### A search among crystals with the Heusler structure for a chosen density

The task here is to find, among 9 crystals with the Heusler structure, a crystal whose density is 9.29 g/cm³ within 0.20 g/cm³. Each candidate is calculated in turn with r2SCAN in GPAW. For every candidate we already know the mean atomic mass, as given in the following table.

```
candidate,mean atomic mass (u)
Mg2MnIn,54.59
TiNi2Sn,70.99
MgAg2Au,109.25
LiRh2As,71.92
LiPdSn2,87.69
LiGa2Ir,84.65
ZnCo2Ge,63.97
ZrInCu2,83.28
Li2TiAl,22.18
```

Among crystals with the Heusler structure, a higher mean atomic mass mostly goes with a higher density, as earlier results show. This tells us which candidates to try first.

We begin with Li2TiAl, whose density comes out at 2.50 g/cm³. Since the value is too low, we choose LiGa2Ir, which has a higher mean atomic mass of 84.65 u. The calculation yields 10.24 g/cm³. A straight line through the last two results puts the target at a mean atomic mass of about 76.98 u. Of the candidates left, LiRh2As comes nearest, at 71.92 u, and it gives 9.25 g/cm³. This is close enough to the target of 9.29 g/cm³, so this is the crystal we set out to find.